Reaching a target Poisson's ratio in CsF (rock salt) by adjusting the share of Cs replaced by Na

For CsF (rock salt), the aim is a Poisson's ratio of 0.23, within 0.01. The share of Cs replaced by Na is varied, and each setting is calculated with PBEsol in Quantum ESPRESSO 7.5. The accessible settings are limited to 0, 25, 75 and 100 %.

At 25 %, the first calculation gives 0.31.
This value is too high. One run does not show which way to move, so a second run is made at 100 %. It gives 0.23.
This result is within the tolerance. No further run is needed.